A maximum zone-centre phonon frequency without LO shift of 156 cm⁻¹, within 20 cm⁻¹, is to be found among 11 crystals of three elements. Calculations with PET-OMat-S in UPET are carried out for one candidate at a time.

Earlier calculations provide the volume per atom for every candidate. These values are collected in the following table.

```
candidate  structure  volume per atom (Å³)
InPt5Si       P4/mmm                  16.3
TaRhRu2       P4/mmm                  14.8
NiPdGe2         Pmm2                  14.7
GaBi3Br3       Pm-3m                  33.4
InCuAu2         Pmmm                  17.5
GaFe6Si         R-3m                  11.4
Si2Ge5C3         R3m                  15.4
Cr2AlN      P6_3/mmc                  11.0
AlNiAg2        F-43m                  15.1
YCoO3           R-3c                  10.4
Hf7CN6          R-3m                  11.8
```

The selection makes use of the observation, from earlier results for crystals of three elements, that a larger volume per atom is mostly accompanied by a lower maximum zone-centre phonon frequency without LO shift. A value of 606 cm⁻¹ results for Hf7CN6, the first candidate. The value is too high. The next candidate is therefore InCuAu2, whose volume per atom is larger, at 17.5 Å³, and for which 147 cm⁻¹ is obtained. With this, the crystal that was sought has been found.